Among 11 crystals of 5 elements, which one has a formation energy of −1.701 eV/atom, within 0.100 eV/atom? I find out with PBE calculations in the unnamed code, one crystal at a time.

From earlier calculations I already know the volume per atom of every candidate:

<table>
<tr><th>candidate</th><th>structure</th><th>volume per atom (Å³)</th></tr>
<tr><td>MgZnCd2S3O</td><td>Pm</td><td>21.900</td></tr>
<tr><td>Zn2Hg2TeSe2S</td><td>R3m</td><td>27.660</td></tr>
<tr><td>SrLaAgTeO6</td><td>F-43m</td><td>14.652</td></tr>
<tr><td>Na12CuAgHg2O8</td><td>Amm2</td><td>18.690</td></tr>
<tr><td>HfTiTaNbO8</td><td>P-1</td><td>12.008</td></tr>
<tr><td>GeSnBi2Sb2Se8</td><td>P2</td><td>29.121</td></tr>
<tr><td>MnCo2Ni2Pt2Ru</td><td>P4/mmm</td><td>12.877</td></tr>
<tr><td>Mg2Zn3CdSe3S3</td><td>P31m</td><td>23.799</td></tr>
<tr><td>NaCa2LaTi4O12</td><td>P-42m</td><td>11.621</td></tr>
<tr><td>AlGaIn3P3N2</td><td>Cm</td><td>19.389</td></tr>
<tr><td>Al2GaInAsP3</td><td>Cm</td><td>22.814</td></tr>
</table>

Among crystals of 5 elements, earlier results show that a larger volume per atom mostly comes with a higher formation energy. So I use the volume per atom to decide which candidate to try. Starting with Mg2Zn3CdSe3S3, I find −0.882 eV/atom. Too high. The next candidate should have a smaller volume per atom, so I pick Na12CuAgHg2O8 (18.690 Å³), which gives −0.997 eV/atom. I need a lower value, so I go to a crystal with a smaller volume per atom. For SrLaAgTeO6, with 14.652 Å³, I get −1.729 eV/atom. This is the crystal I was looking for, so the search ends after three runs.